**Screening films with (11-20) faces that contain sulfur for a chosen ionisation energy**

Here 16 films with (11-20) faces that contain sulfur are screened for an ionisation energy of 5.19 eV, with a tolerance of 0.07 eV, by calculating one candidate after the other with r2SCAN in VASP.

For each candidate, the mean nearest-neighbour distance is known from previous calculations and is shown below.

| candidate | crystal structure | film | mean nearest-neighbour distance (Å) |
|---|---|---|---|
| SnPb4Te3S2(11-20) | R-3m | 4.4 Å | 2.8537 |
| KInS2(11-20) | R-3m | 7.8 Å | 2.6787 |
| NaYS2(11-20) | R-3m | 8.0 Å | 2.6621 |
| CsLuS2(11-20) | R-3m | 8.1 Å | 2.8114 |
| MgBeHgS3(11-20) | P3m1 | 5.8 Å | 2.2347 |
| Zr2HfS6(11-20) | P-3m1 | 7.0 Å | 2.4655 |
| CrCuS2(11-20) | R3m | 6.9 Å | 2.2470 |
| Ga4CdAs4S(11-20) | R3m | 6.0 Å | 2.4120 |
| CdHgTeS(11-20) | R3m | 8.9 Å | 2.5879 |
| CdPbSeS(11-20) | R3m | 8.1 Å | 2.6766 |
| Cd2SeS(11-20) | P3m1 | 6.3 Å | 2.5253 |
| Pb2TeS(11-20) | R-3m | 4.4 Å | 2.7951 |
| Pb3Se2S(11-20) | P-3m1 | 6.4 Å | 2.8451 |
| MgCdS2(11-20) | R3m | 6.1 Å | 2.4153 |
| YTlS2(11-20) | R-3m | 4.0 Å | 2.7049 |
| Li2S(11-20) | P6_3/mmc | 7.8 Å | 2.2959 |

Since earlier results for films with (11-20) faces that contain sulfur show that a larger mean nearest-neighbour distance mostly comes with a lower ionisation energy, that relation is used to decide which candidate to try.

1. Starting with CdPbSeS(11-20), the calculation gives 5.00 eV.
2. As the result lies below the target, the search continues with CdHgTeS(11-20), where the mean nearest-neighbour distance is smaller at 2.5879 Å, and obtains 5.58 eV.
3. Drawing a straight line through the two most recent results suggests a mean nearest-neighbour distance near 2.6475 Å, so the next candidate is NaYS2(11-20), with 2.6621 Å, which yields 5.21 eV.

This crystal fits the requirement, so no further candidates need to be checked.